## Looking among crystals that contain lanthanum for a given elastic constant C11

Question: which of the 13 crystals that contain lanthanum has an elastic constant C11 of 167 GPa, within 7 GPa? I calculate the elastic constant C11 with MACE-MPA-0 in MACE, one candidate at a time. I collect the volume per atom of each candidate from earlier calculations in the table below.

```
candidate	structure	volume per atom (Å³)
LaSb	rock salt	35.346
CaLaBi2O6	Fm-3m	16.899
LaEuAl6Ru4	P6/mmm	17.971
LaAsO4	I4_1/amd	15.415
LaAlAsP	P3m1	28.398
La2AsO2	I4/mmm	20.594
LaScFeBiO6	R3	13.356
La2CdMoO6	R-3	14.336
LaYTi2O6	P-3m1	13.554
LaGdGe2Sn2	I-4m2	26.535
Sr2LaRuO6	R-3	15.121
Li3LaMn2	P6/mmm	18.904
LaS	rock salt	25.381
```

My choice follows earlier results for crystals that contain lanthanum, in which a larger volume per atom mostly came with a lower elastic constant C11.

I start with LaSb: 119 GPa. That is below the target. I move to a smaller volume per atom and take LaAlAsP (28.398 Å³), which gives 61 GPa. The result for LaAlAsP moved away from the target, against the rule of thumb, so volume per atom is not all that counts. I carry on. Since the value is too low, I pick CaLaBi2O6, whose volume per atom is smaller at 16.899 Å³. Result: 235 GPa. Taking the last two results as a straight line, the target lies at a volume per atom near 21.393 Å³, so I calculate La2AsO2 (20.594 Å³) next: 167 GPa. The search ends with La2AsO2 at 167 GPa, in four runs.